We look for the pressure that gives HfSnO4 (P4/mmm) a band gap of 0.936 eV, within 0.006 eV, using AM05 calculations in ABINIT 10.8.3. The atomic positions and cell shapes were taken from r2SCAN relaxations done beforehand. The available runs cover 0, 4, 8 and 12 GPa and nothing in between.

We start at 12 GPa and obtain 0.973 eV. An extreme setting was tried first, and the result was too high. The settings on the far side of it do not exist, so the search turns to 8 GPa. This run gives 0.958 eV. Drawing a straight line through the last two points puts the target near 2.1 GPa. The closest setting we can use is 4 GPa, and it yields 0.936 eV. This result falls inside the tolerance, and the search stops here.

Here are all the runs from this search, in the order they were carried out.

| pressure (GPa) | band gap (eV) |
|---|---|
| 12 | 0.973 |
| 8 | 0.958 |
| 4 | 0.936 |